The task is set for Ti3Co2Si3 (Cmcm). At which share of Ti replaced by Mo does its mean nearest-neighbour distance come to 2.3292 Å, within 0.0010 Å? Calculations with r2SCAN in the unnamed plane-wave code are used to answer this. Runs are possible only at 0, 33.3, 66.7, 83.3 and 100 %.

A first run at 100 % gives 2.3159 Å. Too low a value was returned by the first run. That run had been made at an extreme setting. For this reason the remaining candidates all lie on one side, and 66.7 % is taken next. The result is 2.3291 Å. This lies within the tolerance of the target. The search is finished after two runs.